The question for WO3 (P4/ncc) is at which share of W replaced by Mo its density reaches 4.790 g/cm³, within 0.100 g/cm³. We answer it with MACE-MPA-0 calculations in MACE. It is worth keeping in mind that the runs are limited to a fixed set of settings, namely 0, 25, 50, 75 and 100 %.

Our first run is at 50 %. It gives 5.419 g/cm³. That is too high, and a single run does not show which way to move, so a second run follows at 100 %. It gives 4.088 g/cm³.

Drawing a straight line through the last two results, we expect the target near 74 %. We run the closest available setting, 75 %, and obtain 4.754 g/cm³. This agrees with the target within the tolerance, which concludes the search.